### Finding the strain along [0001] under uniaxial stress that gives Cd2NF (R-3m) a chosen volume per atom

The aim is to find the strain along [0001] under uniaxial stress at which Cd2NF (R-3m) has a volume per atom of 14.14 Å³, to within 0.01 Å³. Each trial setting is calculated with PBEsol using GPAW. Runs are available at 0, +0.5, +1 and +1.5 % and at no other settings.

A first calculation at 0 % returns 14.12 Å³. The value obtained so far is too low. Since stretching a crystal usually gives it more volume, the next run uses +1 %, which gives 14.17 Å³. Fitting a straight line through the last two runs, we expect the target near +0.40 %. The closest setting available is +0.5 %, and there the result is 14.14 Å³. This is within the tolerance, so the search is complete.

All runs discussed so far are collected in the following table, in the order they were carried out.

```
strain (%)	volume per atom (Å³)
0	14.12
1	14.17
0.5	14.14
```